Calculations with rVV10 in the unnamed plane-wave code are used to find the biaxial strain in the (100) plane for which HfTeSe (C2/m) attains an in-plane stress of -0.76 GPa, to within 0.10 GPa. The settings considered here are restricted to -1.5, -0.75, +0.75 and +1.5 %.

A first calculation at +1.5 % gives 1.41 GPa. It is known that more stretching needs more tensile stress. With the current value too high, the calculation was therefore repeated at -0.75 %, which yielded -0.74 GPa. With this value, the target of -0.76 GPa is met within the tolerance, so the search was ended after two runs.